The task is to find the biaxial strain in the (0001) plane that brings the mean nearest-neighbour distance of SiSnC2 (R3m) to 1.957 Å, within 0.001 Å, using PBEsol in GPAW. Here the choice is fixed in advance: a run is possible at 0, +0.8, +1.6 and +2.4 % and at no other setting.

We start at 0 % and get 1.951 Å. Here is the reasoning. The value is too low, and stretching a crystal usually moves its atoms apart. Following that, we pick +0.8 % and get 1.957 Å. So we are within the tolerance of the target and can stop here.